Calculations with G0W0@PBEsol in VASP were made for one candidate after another, to find among 16 crystals that contain aluminium one with a minimum direct gap of 1.7 eV within 0.2 eV. The crystal structures had been relaxed beforehand with PBE. The candidates and their known values of mean atomic mass were as follows.

| candidate | structure | mean atomic mass (u) |
|---|---|---|
| Al3As2P | I-4m2 | 44 |
| Sc3AlO6 | R3 | 26 |
| AlB5N6 | R3 | 14 |
| YAlN2 | R3m | 36 |
| AlAs | wurtzite | 51 |
| LaScAl2O6 | P3m1 | 33 |
| Sc2AlN3 | P-3m1 | 26 |
| AlIn2N3 | P-3m1 | 50 |
| Al3InO6 | R3 | 29 |
| AlGa3O6 | Cm | 33 |
| LaYAl2O6 | R32 | 38 |
| Al2InAs3 | Imm2 | 66 |
| AlN | wurtzite | 20 |
| LiAlO2 | P3m1 | 16 |
| Sc3AlN4 | P-6m2 | 27 |
| AlBN2 | P3m1 | 16 |

In earlier results for crystals that contain aluminium, those with a higher mean atomic mass had mostly shown a smaller minimum direct gap. The candidates were selected on this basis. First, AlN was calculated, giving 5.6 eV. The result exceeded the target, and AlAs, whose mean atomic mass was 51 u, was chosen for its higher mean atomic mass. It gave 2.4 eV. This was too high, so a crystal with a higher mean atomic mass came next: Al2InAs3, with 66 u. It gave 1.6 eV. This crystal met the tolerance, and the search stopped after three runs.